Screening crystals of two elements for a wanted minimum direct gap

Target: a minimum direct gap of 3.7 eV, within 0.2 eV, for one of 12 crystals of two elements. Calculations are done one at a time with PBE in SIESTA. Geometries come from an earlier relaxation with PBEsol.

Already available for all candidates is the mean atomic mass:

```
candidate,mean atomic mass (u)
InP (zinc blende),72.9
Si7Sn (Cm),39.4
Fe2Si3 (P-4c2),39.2
SiO2 (C2),20.0
HfO2 (Pca2_1),70.2
AlSb (zinc blende),74.4
SiGe4 (C2/m),63.7
SnF2 (P2_12_12_1),52.2
SiO2 (P3_221),20.0
Nb2O5 (Cmmm),38.0
Al2O3 (Pbcn),20.4
Y2O3 (P-3m1),45.2
```

Earlier results for crystals of two elements show that those with a higher mean atomic mass mostly have a smaller minimum direct gap. This guides the choice.

Starting with InP, the minimum direct gap comes out at 0.8 eV. The result lies below the target. The next candidate therefore has a lower mean atomic mass: Y2O3, at 45.2 u, which gives 4.7 eV. On a linear estimate, the required mean atomic mass is about 52.3 u. The nearest remaining crystal, SnF2 with 52.2 u, gives 3.8 eV. Close enough to 3.7 eV, so this crystal is the answer. Stopped after three runs.